Which of 13 crystals that contain sodium has a minimum direct gap of 4.51 eV, within 0.10 eV? We calculate the minimum direct gap for one candidate at a time with r2SCAN in VASP. The mean atomic mass of each candidate is already known and is listed below.

```
candidate,structure,mean atomic mass (u)
Na2Zn2O3,P2_1/c,32.1
Na2Zr3Cl8,R3m,46.4
NaBeBi,P6_3/mmc,80.3
NaLiSiH6,F-43m,7.1
NaCuTe2H2,Pccm,57.3
NaTi2BiO6,C2/m,42.4
NaSbO3,R-3,38.5
Na2WSnO6,R-3,44.5
Rb2NaAlF6,Fm-3m,33.5
NaAsF4,R-3m,29.0
RbNaSe,half-Heusler,62.5
Na4WMoO8,F-43m,35.7
Na2MgSiO4,C222_1,20.3
```

Previous results for crystals that contain sodium point to a simple trend, in which those with a higher mean atomic mass mostly have a smaller minimum direct gap. The choice of candidates follows this trend. The first candidate is NaCuTe2H2, and its minimum direct gap comes out as 1.53 eV. The value is too low. NaAsF4 has a lower mean atomic mass, namely 29.0 u, so it comes next, giving 4.29 eV. Too low, so we move to a lower mean atomic mass and try Na2MgSiO4 (20.3 u). Its result is 4.46 eV. The value agrees with the target within the tolerance, and the search is complete after three runs.